We want the strain along [0001] under uniaxial stress at which Nb2Mo2CN3 (P3m1) has a mean nearest-neighbour distance of 2.1758 Å, give or take 0.0006 Å. I used PBEsol in VASP 6.6.1 to find it. At the moment the only settings I can compute are -2.4, -1.2, 0, +1.2 and +2.4 %.

I started at 0 %. That gives 2.1700 Å.

Right now the value is too low. Since stretching a crystal usually moves its atoms apart, I moved to +1.2 %. The value there is 2.1728 Å.

From the last two runs, a linear estimate gives about +2.5 %. The closest available choice is +2.4 %. The result there is 2.1755 Å.

That is close enough to the target of 2.1758 Å, and I stopped there.